Searching crystals that contain tantalum for a chosen Young's modulus

There are 14 crystals that contain tantalum to choose from, and the one wanted has a Young's modulus of 491.01 GPa, to within 10.00 GPa. Its Young's modulus is found by calculations with PET-OMat-S in UPET, done for one candidate after another. The following table shows the formation energy of the candidates, which is known from earlier calculations.

| candidate | structure | formation energy (eV/atom) |
|---|---|---|
| TaNiSi2 | I4/mmm | -0.1783 |
| Ti2Ta2Si3Ge | Pmm2 | -0.3610 |
| HfTaNb2N4 | C2/m | -1.1911 |
| TaVCN | Pmm2 | -0.7349 |
| Ta4Co4NiRu | P4/mmm | -0.1540 |
| Zr3TaSi8 | C222 | -0.5234 |
| Ta2NbCN2 | P-6m2 | -0.9154 |
| TiTa3N2 | P3m1 | -1.0011 |
| TaNb4C5 | P-6m2 | -0.1564 |
| Ta3Nb2VN6 | P31m | -1.1263 |
| TaNb3Si4C8 | I-4m2 | 0.1939 |
| Ti2Ta2VN5 | P-6m2 | -1.3168 |
| TaNbW2 | Cmm2 | -0.0353 |
| TaNbC | Pm | -0.5725 |

For crystals that contain tantalum, previous calculations suggest that a higher formation energy usually goes together with a smaller value of the Young's modulus. The search made use of this trend. Starting with TaNbW2, the Young's modulus comes out as 193.19 GPa. Since the result is below the target, a crystal with a lower formation energy is chosen next. This is Ta3Nb2VN6, whose formation energy is -1.1263 eV/atom, and it gives 421.42 GPa. The result lies below the target, so Ti2Ta2VN5 is tried next, as its formation energy is lower (-1.3168 eV/atom). It gives 487.31 GPa. Since this lies within the tolerance, this crystal is the one being searched for.